**Searching crystals that contain carbon for a target band gap**

To find a crystal with a band gap of 6.35 eV (tolerance 0.30 eV) among 10 crystals that contain carbon, we calculated candidates individually with PBE0@PBE in GPAW 26.7.0. Structural relaxation had been carried out beforehand with r2SCAN. Known values of the mean atomic mass for all candidates are given in the following table.

| candidate | structure | mean atomic mass (u) |
|---|---|---|
| Si2GeCO8 | C2 | 22.4 |
| CO2 | C222_1 | 14.7 |
| Ba2Li2CS | P-6m2 | 55.4 |
| ZnCO3 | R-3c | 25.1 |
| Ca4CBr4 | I4/mmm | 54.7 |
| Si2CO6 | C222 | 18.2 |
| SiC | zinc blende | 20.0 |
| Si7C | I-42m | 26.1 |
| SrC2 | I4/mmm | 37.2 |
| SrP2C | R-3m | 40.4 |

Earlier results for crystals that contain carbon show that those with a higher mean atomic mass mostly have a smaller band gap, and this trend guided the choice of candidates.

We began with SrP2C, whose band gap comes out as 2.17 eV. With the value below the target, we turned to SiC, whose mean atomic mass is lower at 20.0 u, giving 2.87 eV. The result falls short of the target. Moving to a lower mean atomic mass, we calculated CO2 (14.7 u) and obtained 10.14 eV. Following the linear estimate of about 17.5 u for the mean atomic mass, the next candidate was Si2CO6 (18.2 u), which yields 8.76 eV. With the results in hand and the search rule applied, the wanted crystal is expected to have a mean atomic mass between 18.2 u and 20.0 u. Among the candidates not yet tried, none lies in that range, and the search therefore ends here. The closest value was found for Si2CO6, namely 8.76 eV.